Matching a set value of density of states near the Fermi level in a screen of crystals that contain ruthenium

It was to be determined which of 9 crystals that contain ruthenium has a density of states near the Fermi level of 0.41 states/eV per atom within 0.02 states/eV per atom. Candidates were calculated one after the other using the unnamed plane-wave code at the r2SCAN level. The calculations were based on structures relaxed in advance with PBEsol.

The mean atomic mass, already known for each candidate, is listed in the following table.

```
candidate           mean atomic mass (u)
RuWN (P4/nmm)                        100
Ti2NbRu3 (P4/mmm)                     82
BaCaRu2O6 (P4/mmm)                    48
Sr2ZrRuO6 (P4/mmm)                    46
Mn2CoRuGe2 (P-6m2)                    69
CoRuSi2 (P4/mmm)                      54
Ga4Ru3 (C2/m)                         83
Co3RuSi4 (R3)                         49
FeNi3PtRu3 (P-4m2)                    91
```

Since, for crystals that contain ruthenium, a higher mean atomic mass has mostly been accompanied by a higher density of states near the Fermi level in earlier results, candidates are chosen with this in view.

The search was started with RuWN. Its density of states near the Fermi level was found to be 0.65 states/eV per atom. The value exceeds the target. Accordingly, Ti2NbRu3, whose mean atomic mass is lower at 82 u, was calculated next and yielded 0.48 states/eV per atom. A linear estimate from the last two results indicated a mean atomic mass of about 75 u. The nearest remaining candidate, Mn2CoRuGe2 (69 u), yielded 0.56 states/eV per atom. Contrary to the rule of thumb, the result for Mn2CoRuGe2 departed from the target. The mean atomic mass alone is thus insufficient as a guide, and the search was continued. A result above the target was obtained, so CoRuSi2 was selected, having a lower mean atomic mass of 54 u. The calculation gave 0.42 states/eV per atom. This crystal is therefore the one that was sought, and the search is ended.